Data for La2O3 (P6/mmm): minimum optical phonon frequency against biaxial strain in the (0001) plane

At which biaxial strain in the (0001) plane does the minimum optical phonon frequency of La2O3 (P6/mmm) reach 74.5 cm⁻¹, within 0.9 cm⁻¹? This is determined by calculations with PBEsol in Quantum ESPRESSO. No settings other than -2, -1, 0, +1 and +2 % were considered in the calculations.

The value obtained in the first run, at +2 %, is 64.2 cm⁻¹.
The extreme setting used first gave too low a value. Consequently, only the settings on one side were left to be tried, and the run with 0 % followed, yielding 74.0 cm⁻¹.
The target 74.5 cm⁻¹ is thereby reached within the tolerance, and no further runs were made.